This brief seeks the biaxial strain in the (100) plane that brings the strain normal to the plane of Hg4PbS5 (Imm2) to 2.1 % within 0.2 %, using PBE in VASP 6.6.1. Calculations are restricted to -2, -1, +1 and +2 %, with no values in between.

A first run at +1 % yields -1.0 %. Because a crystal that is stretched in a plane usually gets thinner across it, a value that is too low points towards -1 %. That setting yields 1.1 %. The straight line through the two most recent runs meets the target at about -2.0 %. At -2 %, the nearest setting, the result is 2.2 %. That meets the target of 2.1 % within the tolerance, and the search stops after three runs.